The task is to find, among 9 crystals of space group I4mm, a crystal whose density is 6.733 g/cm³, allowing a deviation of 0.080 g/cm³. We calculate the candidates one after another with MACE-MPA-0 in MACE.

To guide the search we use the mean atomic mass, which is known for each candidate and shown in the following table.

| candidate | mean atomic mass (u) |
|---|---|
| YBiTeO2 | 91.50 |
| CaTi2PbO6 | 43.90 |
| CrAlMo | 58.31 |
| PbSbBrO2 | 88.17 |
| LaBiTeO2 | 101.50 |
| CoPdPt | 120.14 |
| ScBiTeO2 | 82.71 |
| SmCuBiO4 | 69.55 |
| HfCuPbO4 | 73.32 |

Within crystals of space group I4mm, earlier results show that the density is mostly higher when the mean atomic mass is higher. This observation guides the choice that follows.

We begin with SmCuBiO4. Its density comes out as 8.260 g/cm³.

The result exceeds the target. Following the rule of thumb, we move to a lower mean atomic mass and calculate CrAlMo, whose mean atomic mass is 58.31 u. The result is 6.788 g/cm³.

This is the crystal we were looking for, and the search ends here after two runs.